Among 11 crystals of space group I-4m2, which one has an elastic constant C33 of 192.96 GPa, to within 8.00 GPa? Each candidate is calculated in turn with MACE-MPA-0, using MACE 0.3.16.

Earlier calculations have already provided the mean nearest-neighbour distance for all the candidates, which are listed here.

| candidate | mean nearest-neighbour distance (Å) |
|---|---|
| AlIn2Sb3 | 2.777 |
| NbGaO4 | 1.997 |
| FePdB2 | 1.997 |
| Cu2AgPt | 2.698 |
| CaCoNiP2 | 2.404 |
| Sc5Al2N7 | 2.033 |
| HfSiGeSnO8 | 1.774 |
| HfSi4Ge2C3 | 2.035 |
| HfNbO4 | 2.069 |
| Ti3NiPt2Ge3 | 2.530 |
| NbAl2Co | 2.704 |

Previous work on crystals of space group I-4m2 shows that a larger mean nearest-neighbour distance mostly comes with a lower elastic constant C33, which gives us a sensible order in which to try the candidates.

Our first candidate, HfSi4Ge2C3, gives 177.21 GPa.

Since the value is too low, we try NbGaO4, whose mean nearest-neighbour distance is smaller at 1.997 Å. The result is 193.65 GPa.

This crystal meets the requirement, so no further candidates need to be checked.